# The biaxial strain in the (0001) plane at which GaInAsP (R3m) attains a given volume per atom

At what biaxial strain in the (0001) plane does the volume per atom of GaInAsP (R3m) come to 24.75 Å³, within 0.03 Å³? This is settled by calculations with GFN1-xTB in tblite 0.8.0. Calculations are available only at -1, -0.5, 0, +0.5 and +1 %.

At -0.5 %, the first run yields 24.27 Å³. Since stretching a crystal usually gives it more volume and the present value is too low, +0.5 % is the natural next setting. It yields 24.59 Å³.

Drawn through the last two runs, a straight line meets the target at about +1.00 %. The next run is at +1 %, the nearest setting, and gives 24.75 Å³. The run at +1 %, with 24.75 Å³, meets the target of 24.75 Å³.